Target: a Sommerfeld coefficient of 0.798 mJ/(K²·mol of atoms), with a tolerance of 0.100 mJ/(K²·mol of atoms), from a pool of 9 crystals of space group Pm-3m. We calculate candidates one by one with PBEsol+DMFT in w2dynamics. Structure relaxation was done first, with r2SCAN, and the values here build on those structures. DMFT describes the paramagnet at 600 K. Earlier calculations provide the quasiparticle mass enhancement for every candidate, listed in the following table.

```
candidate  mass enhancement
TiV3N4                  1.8
Co3InN                  2.2
TiTa3C4                 1.0
HfV3N4                  2.2
Ni3PtSi8                1.0
ZrV3N4                  2.2
Ti4O                    1.2
Ta3MoC4                 1.1
TiAl3N4                 1.3
```

The choice follows a trend seen for crystals of space group Pm-3m. Earlier results show that a larger quasiparticle mass enhancement mostly comes with a larger Sommerfeld coefficient.

For Co3InN, the first candidate, the Sommerfeld coefficient is 7.141 mJ/(K²·mol of atoms).

That is too high, so the next pick has a smaller quasiparticle mass enhancement: TiTa3C4, at 1.0. It gives 0.738 mJ/(K²·mol of atoms).

So this crystal is the one we were looking for.